## Search over thickness of a film with (001) faces for a target density of states near the Fermi level of Co (fcc)

Calculations with PBEsol in Quantum ESPRESSO 7.5 were used to find at which thickness of a film with (001) faces the density of states near the Fermi level of Co (fcc) came to 1.13 states/eV per atom, within 0.01 states/eV per atom. Runs were possible only at 5.2, 6.9, 8.7 and 10.4 Å.

The first run, at 5.2 Å, gave 1.48 states/eV per atom. Because the first run had already used an extreme setting and its value was too high, the search could only move in one direction. The next run used 6.9 Å, which gave 1.22 states/eV per atom. The direction was right, but the target was not yet reached, so 8.7 Å came next and gave 1.16 states/eV per atom. Still short of the target, the search went further in the same direction, to 10.4 Å. The value there was 1.13 states/eV per atom. This met the target within the tolerance. In all, four runs were made.